At which strain along [0001] under uniaxial stress does the volume per atom of SiGe (P-3m1) reach 21.82 Å³, within 0.04 Å³? Calculations with r2SCAN in VASP 6.6.1 answer this. We can compute results at 0, +1.2, +2.4 and +3.6 %, and at no other setting.

We start at 0 %. The result is 21.35 Å³. The value so far is too low. It is known that stretching a crystal usually gives it more volume. The next run therefore used +1.2 % and gave 21.54 Å³.

The value moved the right way but has not reached the target. We continue to +2.4 %. It yields 21.74 Å³. The direction was right, the step too short. A run at +3.6 % goes further and gives 21.94 Å³. The search stops here with no match. The results for +2.4 % and +3.6 % enclose the target of 21.82 Å³, but neither is close enough. Of the two, +2.4 % is closer, with 21.74 Å³. A linear estimate puts the target at about +2.9 %.

Each run is listed in the table below, in sequence.

```
strain (%),volume per atom (Å³)
0,21.35
1.2,21.54
2.4,21.74
3.6,21.94
```